Finding the strain along [0001] under uniaxial stress at which TaNbN2 (P-6m2) reaches a target mean nearest-neighbour distance

The task is to find the strain along [0001] under uniaxial stress at which TaNbN2 (P-6m2) has a mean nearest-neighbour distance of 2.2209 Å, to within 0.0010 Å. Calculations with PBE, performed in VASP 6.6.1, provide the answer. Each run must use one of the following settings: -2, -1, 0, +1 and +2 %.

Starting at 0 %, the value comes out as 2.2346 Å. It is known that stretching a crystal usually moves its atoms apart. With the present value too high, the search therefore continues with -1 %, and the result is 2.2277 Å.

A straight line through the last two runs reaches the target at about -2.0 %. The nearest available setting is -2 %, which gives 2.2210 Å. Since this is within the tolerance, the search is complete.